Finding the strain along [0001] under uniaxial stress that gives MgZn2CdO4 (R3m) a target volume per atom

We want the volume per atom of MgZn2CdO4 (R3m) to come to 12.84 Å³, give or take 0.01 Å³, and we look for the strain along [0001] under uniaxial stress that does this. Each run is a PBEsol calculation in Quantum ESPRESSO 7.5. We can only run the calculation at the following settings: -2, -1, 0, +1 and +2 %.

We start at -1 % and obtain 12.75 Å³. At this point the value is too low. Recall that stretching a crystal usually gives it more volume. Following this, we move to 0 %, which gives 12.79 Å³.

A linear estimate from the last two runs puts the target near +1.3 %. We run at +1 %, the closest available setting, and get 12.84 Å³. That is within the tolerance, and the search ends here.